**Screening crystals that contain tin for a prescribed formation energy**

A crystal with a formation energy of −2.8249 eV/atom within 0.1000 eV/atom is sought among 13 crystals that contain tin. The calculations, performed one candidate at a time, employ r2SCAN in VASP.

Previously calculated values of the mean nearest-neighbour distance are available for all candidates and are reported in the table that follows.

```
candidate          structure  mean nearest-neighbour distance (Å)
BaSr3Sn2O8                Cm                                2.176
In4Ni5Sn                  Cm                                2.556
MgAg2SnS4               Ama2                                2.443
HfSi2SnO8                I-4                                1.728
CaIn2Sn               P4/mmm                                3.291
TaIrSn          half-Heusler                                2.684
Ti4PdPt3Si2Sn2          Cmm2                                2.584
GeSnPb3C3               Pmm2                                2.330
Ba3SrSn2O8                Cm                                2.216
TiSnPb2O6                R3m                                2.079
SrAlSn              P6_3/mmc                                2.949
SrSn2PbSe6              Imm2                                2.779
Si6GeSnO16              C2/m                                1.788
```

As earlier results for crystals that contain tin show, candidates whose mean nearest-neighbour distance is larger usually have a formation energy that is higher as well. The search is steered by this trend. The initial candidate, GeSnPb3C3, returns a formation energy of 1.0558 eV/atom. The result being too high, the search proceeds to HfSi2SnO8, whose mean nearest-neighbour distance of 1.728 Å is smaller. It returns −2.8772 eV/atom. Accordingly, this is the crystal in question, and the search ends here.